The question was at which strain along [001] under uniaxial stress the mean nearest-neighbour distance of BaO2 (I4/mmm) came to 1.8621 Å, within 0.0020 Å. This was answered by r2SCAN calculations in VASP 6.6.1. Settings available for the runs: -3, -2, -1 and 0 %. Nothing in between could be run.

First run at -1 %: 1.8761 Å.
Since the value was too high and stretching a crystal usually moves its atoms apart, the setting was moved to -2 %. That run gave 1.8630 Å.
The search ended here, since the result was inside the tolerance. Total: two runs.